This section searches 10 crystals with the fluorite structure for one with a bulk modulus of 244 GPa, within 7 GPa, calculating one candidate at a time with PBE in the unnamed plane-wave code.

The table below lists the volume per atom of each candidate, taken from earlier calculations.

```json
[
  {"candidate": "CoSi2", "volume per atom (Å³)": 12.8},
  {"candidate": "CrH2", "volume per atom (Å³)": 5.8},
  {"candidate": "HfO2", "volume per atom (Å³)": 11.0},
  {"candidate": "HgF2", "volume per atom (Å³)": 15.0},
  {"candidate": "BaF2", "volume per atom (Å³)": 20.3},
  {"candidate": "SnO2", "volume per atom (Å³)": 11.3},
  {"candidate": "MnSi2", "volume per atom (Å³)": 14.0},
  {"candidate": "VO2", "volume per atom (Å³)": 8.9},
  {"candidate": "CdF2", "volume per atom (Å³)": 13.7},
  {"candidate": "PbF2", "volume per atom (Å³)": 18.0}
]
```

Guiding the choice is a trend seen in earlier results for crystals with the fluorite structure: a larger volume per atom mostly goes with a lower bulk modulus.

1. For CoSi2, the first candidate, the result is 180 GPa.
2. For VO2, chosen for its smaller volume per atom of 8.9 Å³ after a result that was too low, the calculation gives 259 GPa.
3. Next is HfO2, with a volume per atom of 11.0 Å³, closest among the remaining candidates to the estimate of 9.6 Å³ from a straight line through the last two results. It gives 246 GPa.

With this crystal found, the search is complete after three runs.